Formation energy among crystals that contain hafnium

The question considered here is which of 10 crystals that contain hafnium has a formation energy of -2.8354 eV/atom, within 0.0900 eV/atom. The formation energy is calculated for one candidate at a time with PBE in CP2K.

Listed below is the mean nearest-neighbour distance of each candidate, as found in earlier calculations.

| candidate | structure | mean nearest-neighbour distance (Å) |
|---|---|---|
| MgHfB2O6 | R-3 | 1.5392 |
| HfTaNbC3 | I4mm | 2.2410 |
| HfV5N6 | P-6m2 | 2.0823 |
| Hf3WSi5Ge3 | P2 | 2.6359 |
| HfTiGe2 | P2_1/m | 2.6424 |
| HfTiW2N4O4 | Cm | 1.9019 |
| ZrHf2GeO8 | R3m | 2.1475 |
| ZrHfTi2N4 | C2/m | 2.1803 |
| Hf4Si3Ge | P2/m | 2.7070 |
| HfVSe4 | P4/mmm | 2.7574 |

The choice follows a trend seen in earlier results for crystals that contain hafnium, in which a larger mean nearest-neighbour distance mostly goes with a higher formation energy.

For HfTaNbC3, the first candidate, the calculation yields -0.8110 eV/atom.

Since the value is too high, HfTiW2N4O4 is calculated next, its mean nearest-neighbour distance (1.9019 Å) being smaller. The result is -1.7159 eV/atom.

The value lies above the target. The search therefore turns to MgHfB2O6, whose mean nearest-neighbour distance of 1.5392 Å is smaller, and obtains -2.8262 eV/atom.

Since this result is within the tolerance, the crystal in question is the one looked for.